### Which strain along [001] under uniaxial stress gives ZnCu2GeTe4 (I-42m) the mean nearest-neighbour distance we want?

At which strain along [001] under uniaxial stress does the mean nearest-neighbour distance of ZnCu2GeTe4 (I-42m) reach 2.6039 Å, within 0.0006 Å? I answer this with PET-OMat-S calculations in UPET. You can choose among -1.5, 0, +1.5 and +3 %, since these are the settings at which runs can be done.

I start at −1.5 % and get 2.6006 Å.

With the value too low, I look at what we know: stretching a crystal usually moves its atoms apart. This points me to 0 %, and that run gives 2.6041 Å.

The target is met at 0 % with 2.6041 Å, and I stop after two runs.